At which strain along [100] under uniaxial stress does the minimum direct gap of YAl2GaN4 (C2/m) reach 1.988 eV, within 0.007 eV? Calculations with LDA in GPAW answer this. Structure relaxation was done with r2SCAN prior to the calculations listed here. Values are available at -1, -0.5, 0, +0.5 and +1 %. Other settings have no entries.

At 0 %, the first run gives 1.914 eV. Too low. A single run gives no direction, so we try -0.5 %. The result is 1.948 eV. Drawing a straight line through the last two results puts the target near -1.09 %. The closest setting we can use is -1 %. The result is 1.985 eV. This matches the target of 1.988 eV within the tolerance. The search stops after three runs.